A crystal with the target mean nearest-neighbour distance among crystals of three elements

The aim of this search is a mean nearest-neighbour distance of 2.20 Å within 0.02 Å among 9 crystals of three elements. The mean nearest-neighbour distance of each candidate was calculated individually with r2SCAN in VASP 6.6.1.

The following table lists the mean atomic mass of each candidate, which was known before the search.

| candidate | structure | mean atomic mass (u) |
|---|---|---|
| WTeO6 | Cmmm | 50.93 |
| HfNi4P2 | P4_2/mnm | 67.89 |
| CoAgO2 | R-3m | 49.70 |
| HfCdO3 | C2/m | 67.78 |
| TiFeO3 | R-3 | 30.34 |
| W3MoSi8 | Cmmm | 72.68 |
| Ti3V5Cr16 | P-43m | 51.26 |
| VZnF5 | C2/c | 30.19 |
| Na5ReO6 | C2/m | 33.10 |

Among crystals of three elements, a higher mean atomic mass has mostly gone with a larger mean nearest-neighbour distance in earlier results, and I chose candidates accordingly. Starting with WTeO6, I obtain 1.89 Å. Because this is too low, I picked W3MoSi8 next, with a higher mean atomic mass (72.68 u). The calculation yields 2.59 Å. The value is above the target. Moving to a lower mean atomic mass, I calculated Ti3V5Cr16, whose mean atomic mass is 51.26 u, and found 2.50 Å. Based on the results so far and the rule that guided the search, the crystal I was looking for should have a mean atomic mass between 50.93 u and 51.26 u. None of the candidates I had not yet tried falls in that range, so I ended the search after three runs. The closest result was that of Ti3V5Cr16, with 2.50 Å.